We determine, with Tersoff calculations in LAMMPS, the strain along [0001] under uniaxial stress that brings the transverse strain of SiC (wurtzite) to 0.471 % within 0.030 %. Calculations are available only at -3, -1.5, +1.5 and +3 %.

The first run, at -1.5 %, gives 0.138 %.

Given that a crystal that is stretched in one direction usually shrinks across it and that the present value is too low, the next run uses -3 %. Its result is 0.467 %. The result lies within the tolerance, so the search stops here.